Setting the minimum direct gap of GaN (zinc blende) by varying the pressure

Sought: the pressure that brings the minimum direct gap of GaN (zinc blende) to 2.918 eV, within 0.010 eV. Each run uses HSE06@PBE in GPAW. Before these calculations, all structures had been relaxed with PBE. The available settings are 0, 1.5, 3 and 4.5 GPa. No other setting can be run.

First, 0 GPa: the run gives 2.743 eV. The opening run, at the extreme setting, gave a value below the target. That leaves settings on a single side, and 3 GPa came next, with a result of 2.883 eV.

Still short of the target in the right direction, the search continues at 4.5 GPa. It gives 2.949 eV. No setting reaches the target. The neighbouring settings 3 GPa and 4.5 GPa bracket 2.918 eV, but neither result is within the tolerance. The closer one is 4.5 GPa, at 2.949 eV, and a straight line between the two results would reach the target at about 3.8 GPa.